Calculations with ABINIT 10.8.3, using PBE, are employed to determine the biaxial strain in the (110) plane at which the strain normal to the plane of Si (diamond) equals 0.867 % to within 0.080 %. Calculations are, however, available only at -1.6, -0.8, +0.8 and +1.6 %, so the answer must be drawn from these settings alone.

We begin at +0.8 %, which gives -0.368 %.

It is known that a crystal that is stretched in a plane usually gets thinner across it. As the result obtained so far is too low, the search moves accordingly to -0.8 %, where the value is 0.399 %.

Drawing a straight line through the two most recent results, one expects the target at roughly -1.78 %. At -1.6 %, the nearest available setting, the value is 0.833 %.

The result lies within the tolerance, so no further runs are needed.